Which of 11 crystals of space group R3 that contain oxygen has a band gap of 0.9 eV, within 0.2 eV? We calculate the band gap one candidate at a time with WC in SIESTA. The geometries used here come from earlier relaxations with PBE. Each candidate's mean atomic mass is already available, as shown below.

| candidate | mean atomic mass (u) |
|---|---|
| Sc2AlGaO6 | 28.3 |
| Li2TaNbO6 | 38.4 |
| Al3GaO6 | 24.7 |
| LuIn3O6 | 61.5 |
| Al3BiO6 | 38.6 |
| ScAl2InO6 | 31.0 |
| FeNi2SbO6 | 39.1 |
| NaRu2BiO6 | 53.0 |
| Nb2Ag2Se3O3 | 68.6 |
| YCr2BiO6 | 49.8 |
| Sc3GaO6 | 30.1 |

Among crystals of space group R3 that contain oxygen, a higher mean atomic mass has mostly gone with a smaller band gap in earlier results. We use this to pick candidates. The first candidate is ScAl2InO6, with a band gap of 3.3 eV. The result is above the target. Next is YCr2BiO6, with a higher mean atomic mass of 49.8 u, giving 0.8 eV. The search ends here, since this crystal is the one that matches 0.9 eV.